The task is to find which of 8 films with (110) faces that contain oxygen has a minimum direct gap of 1.581 eV, within 0.100 eV. For this, the minimum direct gap of one candidate after another is calculated with PBEsol, using the unnamed code.

The table below gives the mean nearest-neighbour distance for each candidate, as obtained in earlier calculations.

| candidate | crystal structure | film | mean nearest-neighbour distance (Å) |
|---|---|---|---|
| Ca2Ge3O8(110) | C2/m | 15.4 Å | 1.902 |
| Ba3ZnN2O(110) | P4/mmm | 11.5 Å | 2.240 |
| ThSiO4(110) | – | 13 Å, O at the surface | 1.758 |
| HfSiO4(110) | I4_1/amd | 4.7 Å | 1.727 |
| NbBiO4(110) | Cmc2_1 | 7.6 Å | 1.970 |
| YPO4(110) | I4_1/amd | 12.2 Å | 1.671 |
| Sn3Se3S2O(110) | – | 8 Å, O at the surface | 2.407 |
| LaTaO4(110) | Cmc2_1 | 7.6 Å | 1.978 |

In earlier results for films with (110) faces that contain oxygen, crystals with a larger mean nearest-neighbour distance mostly showed a smaller minimum direct gap. Candidates are therefore picked with this trend in mind.

1. To begin with, the minimum direct gap of ThSiO4(110) is calculated. It is 4.297 eV.
2. The result lies above the target. For this reason Ba3ZnN2O(110) is taken next, as its mean nearest-neighbour distance is larger (2.240 Å). A value of 0.357 eV is obtained.
3. A smaller mean nearest-neighbour distance should bring the value up, so LaTaO4(110) is chosen, with 1.978 Å. Its result is 3.924 eV.

The search ends without a match. From the results obtained so far and the rule used to guide the search, the wanted crystal is expected to have a mean nearest-neighbour distance between 1.978 Å and 2.240 Å, but none of the untried candidates falls in that range. The closest result, 0.357 eV, was obtained for Ba3ZnN2O(110).